The aim is to find the biaxial strain in the (010) plane at which Si3GeO8 (Immm) has a band gap of 5.4 eV, to within 0.1 eV. Each run uses HSE06@PBE in GPAW. All structures had been relaxed with PBEsol before these calculations. Runs can be performed at -1.5, 0, +1.5 and +3 % and at no other settings.

The search begins at -1.5 %, which gives 6.4 eV. A value too high at the extreme setting leaves settings on one side only. Of these, +1.5 % comes next. Its result is 5.4 eV. With the target at 5.4 eV, the result falls within the tolerance. The search therefore stops.